At which strain along [0001] under uniaxial stress does the transverse strain of Mg2Zn2CdO5 (R3m) come to −0.48 %, within 0.09 %? This is determined below with r2SCAN in VASP. The settings considered here are restricted to -3, -1.5, +1.5 and +3 %.

The first run, at −3 %, yields 0.92 %.

It is known that a crystal that is stretched in one direction usually shrinks across it. With the current value too high, the calculation was therefore repeated at −1.5 %, which yielded 0.45 %.

A straight line through the last two runs reaches the target at about +1.5 %. The nearest available setting, +1.5 %, gives −0.43 %.

This lies within the tolerance, and the search was concluded after three runs.